The aim here is to find the biaxial strain in the (001) plane at which HfCl4 (P2/c) has a minimum direct gap of 3.73 eV, to within 0.01 eV. The runs were done with LDA in GPAW. The geometries used here come from an earlier relaxation with rev-vdW-DF2, not with the method that produced the tabulated values. Bear in mind that we can only look at -2, -1, 0, +1 and +2 %, since those are the settings for which runs can be done here.

The first run, at -2 %, gives 3.66 eV. The first run sat at one end of the available settings and its value came out too low. That leaves only the settings on one side, so the next run uses -1 %, which gives 3.68 eV.

That moved toward the target without reaching it. Going further, to 0 %, gives 3.71 eV. From the last two runs, a linear estimate places the target at about +0.7 %. At +1 %, the closest available setting, the result is 3.73 eV. This is within the tolerance of the target, so the search stops here after four runs.